For GaAlP2 (P3m1), the pressure was sought at which the calculated lattice parameter c equals 6.316 Å within 0.002 Å. All runs used PBEsol in Quantum ESPRESSO. At 0, 0.5, 1 and 2 GPa, and at no other setting, runs could be performed.

The search begins at 0 GPa, where the result is 6.328 Å.

Given that pressure usually shortens the lattice parameters, and that the value so far is too high, the next setting is 0.5 GPa. It gives 6.316 Å. The search stops at 0.5 GPa, which gives 6.316 Å and so meets the target.